Dependence of the density of AlInCdO4 (Imma) on the biaxial strain in the (001) plane and choice of a working point

The aim of this experiment is to find the biaxial strain in the (001) plane at which AlInCdO4 (Imma) has a density of 5.889 g/cm³, with a tolerance of 0.010 g/cm³. The runs use PBE in VASP. The possible settings for a run are limited to -2.4, -1.2, 0, +1.2 and +2.4 %, so the answer has to be found among these values.

Starting at 0 %, the result is 6.005 g/cm³. So far the result is too high. It is known that stretching a crystal usually lowers its density. The search therefore continues with +1.2 %, and the calculation returns 5.948 g/cm³.

A straight line through the last two runs reaches the target at about +2.4 %. The nearest available setting is +2.4 %, which gives 5.893 g/cm³. This value satisfies the tolerance, so the protocol stops at this point.

For reference, every run from the steps above is collected here in the order it was made.

| strain (%) | density (g/cm³) |
|---|---|
| 0 | 6.005 |
| 1.2 | 5.948 |
| 2.4 | 5.893 |